ZrHfO4 (Pc): density against biaxial strain in the (100) plane

Which biaxial strain in the (100) plane gives ZrHfO4 (Pc) a density of 8.25 g/cm³, within 0.02 g/cm³? This is found by calculation, with PBEsol in SIESTA. The choice is restricted to -2, -1, 0, +1 and +2 %.

Starting at +2 %, the value comes out at 7.84 g/cm³. The value so far is too low. Since stretching a crystal usually lowers its density, the next setting is +1 %, on the side this points to. It gives 7.93 g/cm³. On a linear estimate the target lies at about -2.6 %. The nearest setting that can be used is -2 %. It gives 8.25 g/cm³. That is within the tolerance, so the search ends here.